Which share of Si replaced by C brings the mean nearest-neighbour distance of Si (C2/m) to 1.644 Å, within 0.040 Å? The answer is sought with PBEsol in SIESTA 5.4.2. Calculations are available only at the following settings: 0, 12.5, 50, 75 and 100 %.

The search begins at 12.5 %, with a result of 2.137 Å. The value is above the target, but the direction is not yet known, so we try 75 %. This gives 1.631 Å. That falls within the tolerance, which ends the search. It took two runs in total. Interpolating between the runs puts the exact value of 1.644 Å at about 73.4 %.